### SiO2 (P3_221) and the biaxial strain in the (0001) plane needed for a target volume per atom

To find where the volume per atom of SiO2 (P3_221) comes to 13.898 Å³, within 0.040 Å³, we vary the biaxial strain in the (0001) plane and calculate each setting with PBE in VASP 6.6.1. Only the settings 0, +1, +2 and +3 % are available for calculation.

Starting at +3 %, we get 14.156 Å³. The current value is too high. It is known that stretching a crystal usually gives it more volume, so the search shifts to +1 % and finds 13.669 Å³. A linear estimate places the target around +1.9 %. We take the nearest setting, +2 %, and obtain 13.911 Å³. This one is within the tolerance, and the search finishes.